For ZnCd5Te6 (P31m), the biaxial strain in the (0001) plane is sought at which the in-plane stress equals 0.7 GPa to within 0.2 GPa. The runs use r2SCAN in VASP. Calculations can be done at -2, -1, +1 and +2 % and at no other setting.

The search begins at −2 %, with a result of −1.6 GPa. It is known that more stretching needs more tensile stress. With the current value too low, the search continues at −1 %, which yields −0.8 GPa. The last two runs, joined by a straight line, point to about +0.9 %. At +1 %, the nearest setting available, the result is 0.7 GPa. The result lies close enough to 0.7 GPa, so the search stops after three runs.

The table below lists every run described above, in the order in which it was made.

```
strain (%)  in-plane stress (GPa)
−2                           −1.6
−1                           −0.8
1                             0.7
```